# TiNb2VO8 (Pmmm): adjusting biaxial strain in the (001) plane to reach a required maximum atomic spin moment

At which biaxial strain in the (001) plane does the maximum atomic spin moment of TiNb2VO8 (Pmmm) reach 1.44 μB, within 0.01 μB? This is answered by calculations with PBEsol in VASP. The admissible settings are -1.5, 0, +1.5 and +3 %, and no values between them are computed.

At +3 %, the starting point, the result is 1.53 μB. An extreme setting was used first, and the value it produced is above the target. Because no setting lies further out, the search proceeds inward to 0 %, which gives 1.36 μB.

A linear estimate gives about +1.4 %. The next run uses the nearest available setting, +1.5 %, and yields 1.44 μB. This agrees with the target of 1.44 μB to within the tolerance, which ends the search after three runs.